### Finding the share of In replaced by Ga that gives In4TeSeS2 (P3m1) a target volume per atom

For In4TeSeS2 (P3m1), find the share of In replaced by Ga that gives a volume per atom of 25.3 Å³, to within 0.2 Å³. You compute each setting with PBE+D3(BJ) in the unnamed code. Only the settings 0, 37.5, 62.5, 75 and 100 % are available for runs.

Run one uses 37.5 % and returns 27.2 Å³. This lies too high. To learn which way the value moves, a second run at 75 % follows, giving 25.4 Å³. With this result the search is complete.